The target is a minimum direct gap of 5.99 eV for Na2CO3 (C2/m), with a tolerance of 0.01 eV. The setting varied is the biaxial strain in the (001) plane. Each run uses HSE06@PBE in GPAW. The crystal structures had been relaxed with r2SCAN before these calculations. Calculations are available only at -1.5, 0, +1.5 and +3 %.

The starting point is 0 %. There the value is 6.04 eV. This value is too high. One run does not show which way to go. A second run is therefore made at +3 %. It gives 5.93 eV. A linear estimate gives about +1.4 %. The run is made at +1.5 %, as close as the settings allow. The result is 5.99 eV. This value is close enough to the target. The search is complete.

For reference, the following table gives every run in the order in which it was made.

```
strain (%)  minimum direct gap (eV)
0                              6.04
3                              5.93
1.5                            5.99
```